**Strain along [0001] under uniaxial stress needed for a target density in VCo2MoP4 (P-6m2)**

Goal: find the strain along [0001] under uniaxial stress at which VCo2MoP4 (P-6m2) has a density of 6.46 g/cm³, within 0.01 g/cm³. We use LDA calculations in VASP. Values are available at -1.5, 0, +1.5 and +3 %. Other settings have no entries.

First run: at 0 %, 6.52 g/cm³.

The current value is too high. The next setting is +1.5 %, because stretching a crystal usually lowers its density. The result is 6.49 g/cm³.

A linear estimate from the last two runs gives about +3.0 %. We run at the nearest setting, +3 %, and get 6.46 g/cm³.

This matches the target of 6.46 g/cm³ within the tolerance. The search stops after three runs.

The following table gives every run in order.

```
strain (%)  density (g/cm³)
0                      6.52
1.5                    6.49
3                      6.46
```